### Tuning the density of SnSeS (P6_3mc) by biaxial strain in the (0001) plane

The goal is a density of 5.254 g/cm³ for SnSeS (P6_3mc), within 0.006 g/cm³. We vary the biaxial strain in the (0001) plane and calculate with PET-OMat-S+D3(BJ) in UPET. Calculations are available only at 0, +1, +2 and +3 %.

The search begins at +1 %, with a result of 5.201 g/cm³. The value so far is too low. Since stretching a crystal usually lowers its density, the next run uses 0 %. It gives 5.257 g/cm³. The tolerance is met, and the search ends here.